# Searching crystals that contain aluminium for a given minimum direct gap

Here we have 10 crystals that contain aluminium, and we want the one whose minimum direct gap is 3.51 eV, within 0.10 eV. We'll compute minimum direct gap candidate by candidate with r2SCAN+rVV10 in VASP. Here is the volume per atom of each candidate, from earlier calculations:

```
candidate   structure  volume per atom (Å³)
AlBN2            Amm2                  10.6
AlB2PN2            Cm                  13.3
Al2GaP2N         P3m1                  16.8
Al2TeSe           R3m                  28.1
ScAlN2            R3m                  12.4
AlB2N3           C2/m                  10.3
Al3P2N           P3m1                  16.8
Sc3Al2InN6         C2                  10.6
Al2PN            Amm2                  15.3
BaAlSiH          P3m1                  21.1
```

In crystals that contain aluminium, the trend from earlier results is that the minimum direct gap is mostly smaller where the volume per atom is larger. We'll let that guide the choice. First up is Al2PN: 0.65 eV. This is too low. A crystal with a smaller volume per atom is next. This is AlB2N3, with a volume per atom of 10.3 Å³. It gives 3.42 eV. So this is the crystal we were looking for.